Searching among crystals that contain phosphorus for a prescribed maximum zone-centre phonon frequency without LO shift

This section follows a search among 12 crystals that contain phosphorus for a maximum zone-centre phonon frequency without LO shift of 284.96 cm⁻¹, within 7.00 cm⁻¹, in which the candidates are calculated one at a time with PBE in the unnamed plane-wave code. Previous calculations have already established the bulk modulus of the candidates, and these values are listed here.

```json
[
  {"candidate": "AlGa2As2P (Pm)", "bulk modulus (GPa)": 68.1},
  {"candidate": "Cs4PBr (R-3m)", "bulk modulus (GPa)": 7.5},
  {"candidate": "Al2Ga3As4P (R3m)", "bulk modulus (GPa)": 66.2},
  {"candidate": "Ga3In2P5 (C2)", "bulk modulus (GPa)": 69.0},
  {"candidate": "Nb4PC2S (P-6m2)", "bulk modulus (GPa)": 207.2},
  {"candidate": "In6As3P2N (P31m)", "bulk modulus (GPa)": 58.7},
  {"candidate": "In4SbAs2P (Cm)", "bulk modulus (GPa)": 46.9},
  {"candidate": "In4SbAsP2 (R3m)", "bulk modulus (GPa)": 48.7},
  {"candidate": "YAlP2 (P3m1)", "bulk modulus (GPa)": 60.1},
  {"candidate": "K4ZnAsP (R3m)", "bulk modulus (GPa)": 15.9},
  {"candidate": "Al6SbAs3P2 (Cm)", "bulk modulus (GPa)": 67.8},
  {"candidate": "InP (zinc blende)", "bulk modulus (GPa)": 59.5}
]
```

Previous calculations on crystals that contain phosphorus indicate that the maximum zone-centre phonon frequency without LO shift is mostly higher where the bulk modulus is higher. This relation, limited to crystals that contain phosphorus, is used to choose the next candidate.

The search starts with Cs4PBr, and the result is 169.03 cm⁻¹.

The value is below the target, and the next candidate is therefore InP, whose bulk modulus of 59.5 GPa is higher. Its result is 284.12 cm⁻¹.

The value lies within the tolerance, so this is the crystal the search was meant to find.